This search covers 11 single layers, and the aim is an electron affinity of 5.484 eV within 0.050 eV. Candidates are calculated one by one with PBEsol in GPAW 26.7.0. Relaxation of the crystal structures had been done beforehand with r2SCAN+D3(BJ). Earlier calculations give the band gap of each candidate, as listed below.

| candidate | band gap (eV) |
|---|---|
| InS | 1.78 |
| Hf3SeS5 | 1.08 |
| Hf2SnS6 | 1.04 |
| MoS2 | 1.66 |
| MoSe2 | 1.45 |
| HfTiS4 | 0.37 |
| HfS2 | 1.15 |
| BiSbTeSe2 | 0.83 |
| ZrPtSn2Se8 | 0.32 |
| HfS3 | 0.99 |
| CdMoTeO6 | 3.07 |

Guiding the choice is a trend seen in earlier results for single layers, where a larger band gap mostly goes with a smaller electron affinity.

The first candidate is BiSbTeSe2, with an electron affinity of 4.618 eV. Too low. Next comes ZrPtSn2Se8, whose band gap is smaller, at 0.32 eV, and its result is 5.473 eV. Thus the crystal being looked for is found after two runs.